Out of 9 crystals of space group Cm, I wanted one whose effective hole mass came to 0.28 mₑ within 0.02 mₑ. I ran r2SCAN calculations in VASP, one candidate after another. The geometries came from an earlier relaxation with PBEsol.

The table below lists the band gap of each candidate, taken from earlier calculations.

| candidate | band gap (eV) |
|---|---|
| AlInB10As12 | 0.397 |
| Si3SnC4 | 2.329 |
| AlGa3B2N6 | 3.324 |
| Si3PbC4 | 1.821 |
| Al3Ga2AsP4 | 1.850 |
| LaScTaNbO8 | 3.550 |
| Zr4Se3S5 | 0.347 |
| Al5In3Sb2As2P4 | 1.016 |
| Si3GeC4 | 2.651 |

Among crystals of space group Cm, earlier results showed band gap and effective hole mass mostly rising together: a larger band gap usually meant a larger effective hole mass. This guided the choice.

First I calculated Si3SnC4. Its effective hole mass was 0.66 mₑ.

The result was above the target, so the next candidate needed a smaller band gap. I chose Al3Ga2AsP4 (1.850 eV), which gave 0.29 mₑ.

That matched the target of 0.28 mₑ within the tolerance, which made this crystal the answer.